Tuning the lattice parameter a of ZrO2 (fluorite) by pressure

For ZrO2 (fluorite), the pressure that gives a lattice parameter a of 5.0775 Å, within 0.0030 Å, is sought with rigid-ion Morse calculations in LAMMPS 22 Jul 2025. The search is limited to runs at 0, 3, 6, 9 and 12 GPa.

At 6 GPa, the result is 5.0610 Å. The current value is too low. As pressure usually shortens the lattice parameters, the search steps to 0 GPa and obtains 5.0929 Å.

A linear estimate from the last two runs puts the target near 2.9 GPa. The closest setting, 3 GPa, yields 5.0765 Å. This is within tolerance of the target, 5.0775 Å, and the search ends after three runs.